Tuning the band gap of TiO2 (P3_221) through the biaxial strain in the (0001) plane

To find the biaxial strain in the (0001) plane at which TiO2 (P3_221) attains a band gap of 5.791 eV, within 0.004 eV, we performed a series of PBEsol0 calculations with VASP. The geometries underlying these results were relaxed with PBEsol in a preceding step. Since runs are possible only at -1.5, -0.75, 0, +0.75 and +1.5 %, the answer is restricted to these values.

An initial calculation at +0.75 % yields 5.755 eV. The result lies below the target. Because one run alone does not indicate the direction of change, we carried out a second calculation at -0.75 %, which yields 5.793 eV. The result is thus within the tolerance, and the search concluded after two runs in total. If one interpolates between the runs, the target of exactly 5.791 eV is reached near -0.671 %.